Among 8 crystals that contain germanium, which has a maximum zone-centre phonon frequency without LO shift of 332.2 cm⁻¹, within 20.0 cm⁻¹? To find out, we calculated the maximum zone-centre phonon frequency without LO shift of one candidate at a time with vdW-DF-C09 in SIESTA.

Earlier calculations give the mean nearest-neighbour distance of every candidate. These values are collected in the table below.

```
candidate          mean nearest-neighbour distance (Å)
TiGe (NiAs type)                                 2.611
GePb3C2 (Imm2)                                   2.406
Ge3C (P3m1)                                      2.145
SiGe (NiAs type)                                 2.636
MgGeN2 (R-3m)                                    2.103
GeSe2 (CdI2 type)                                2.609
GeO2 (rutile)                                    1.903
GeSiC2 (P-6m2)                                   1.841
```

In earlier results for crystals that contain germanium, the mean nearest-neighbour distance and the maximum zone-centre phonon frequency without LO shift mostly move in opposite directions, so that a larger mean nearest-neighbour distance goes with a lower maximum zone-centre phonon frequency without LO shift. We use this to pick candidates.

For the first candidate, GeSiC2, the calculation yields a maximum zone-centre phonon frequency without LO shift of 928.2 cm⁻¹. Since the result is too high, we moved to a larger mean nearest-neighbour distance and calculated TiGe (2.611 Å), obtaining 326.3 cm⁻¹. This crystal therefore meets the requirement, and no further candidates need to be calculated.